The goal is a density of 11.18 g/cm³ for TaP (I4_1md), within 0.02 g/cm³, by adjusting the pressure. The runs below were done with PBE in Quantum ESPRESSO. Runs can be set up at 0, 2, 4 and 8 GPa, but not at any setting other than these.

The first calculation is at 0 GPa and yields 11.09 g/cm³. So far the result is too low, and because pressure raises the density, the search moves to 4 GPa. That run gives 11.30 g/cm³.

Fitting a straight line to the last two runs gives roughly 1.7 GPa. Taking the nearest available setting, 2 GPa, the result is 11.19 g/cm³. That counts as a match for the target, and the search is finished after three runs.